For Ta4NbC5 (I4/mmm), the aim is a volume per atom of 10.97 Å³, within 0.01 Å³, and the quantity to be varied is the pressure. The calculations were carried out at the PBE level in VASP. Calculations are, however, available only at 0, 2, 4 and 8 GPa, so the answer must be drawn from these settings alone.

At 0 GPa, the calculation yields 11.23 Å³. Because pressure lowers the volume per atom, a value that is too high indicates which side of the range to explore. The next run, at 4 GPa, yields 11.10 Å³.

A linear estimate from the last two points places the target near 8.0 GPa, so the next run is at 8 GPa, the closest setting available. It gives 10.97 Å³. The target of 10.97 Å³ is thereby met to within the tolerance, and the search stops here.